Take CoPd (R-3m). Which biaxial strain in the (10-10) plane gives it a volume per atom of 12.97 Å³, to within 0.02 Å³? We'll find out by running PBEsol in VASP. We can't pick any setting we like. We can run at -1.5, -0.75, 0, +0.75 and +1.5 %, and only there.

We start at 0 %. That gives 12.74 Å³.

The last value was too low. We know stretching a crystal usually gives it more volume. That tells us the side to search. +1.5 % is next, and it gives 12.96 Å³. That is close enough to 12.97 Å³. The search is done after two runs.